Finding the share of P replaced by As that gives LiZnP (half-Heusler) the right effective hole mass

At what share of P replaced by As does LiZnP (half-Heusler) arrive at an effective hole mass of 0.196 mₑ, give or take 0.006 mₑ? The search below answers this with RPBE calculations in GPAW 26.7.0. Because runs can only be performed at 0, 25, 50, 75 and 100 %, the question comes down to choosing among these settings.

A first calculation at 50 % yields 0.164 mₑ. The result lies below the target. To find out which way to go, a second run is made at 100 %, and it gives 0.097 mₑ. A linear estimate from the last two runs points to roughly 26 %, so the next run uses the nearest available setting, 25 %, and yields 0.195 mₑ. That falls inside the tolerance, which brings the search to a close.